Search among crystals of space group R-3 for a given minimum direct gap

This search covers 11 crystals of space group R-3, and the aim is a minimum direct gap of 7.1 eV within 0.2 eV. Candidates are calculated one by one with PBE0@PBE in GPAW. All calculations start from structures previously relaxed with PBEsol. The table below lists the mean atomic mass, already known, for each candidate.

```
candidate,mean atomic mass (u)
Al3GaO6,24.67
CaPbC2O6,36.73
CsNbF6,42.48
Ca3WO6,40.01
LiNbF6,26.73
SrSnO3,50.87
LiSbF6,30.34
Ba2SrSeO6,53.72
LiNbCl6,39.07
SrSnB2O6,32.39
LiBiO3,52.78
```

Earlier results for crystals of space group R-3 show that those with a higher mean atomic mass mostly have a smaller minimum direct gap, and this guides the choice.

1. For Al3GaO6, the first candidate, the minimum direct gap comes out as 7.4 eV.
2. Too high. Next comes LiSbF6, whose mean atomic mass is higher, at 30.34 u, and its result is 8.3 eV.
3. The result for LiSbF6 moved away from the target, against the rule of thumb, so the mean atomic mass is not all that counts. The search continues. With the result too high, CaPbC2O6 is chosen for its higher mean atomic mass of 36.73 u. It yields 6.7 eV.
4. According to a straight line through the last two points, a mean atomic mass of about 35.13 u should meet the target. The closest remaining choice, SrSnB2O6 at 32.39 u, gives 7.0 eV.

This crystal is the one the search was looking for, found after four runs.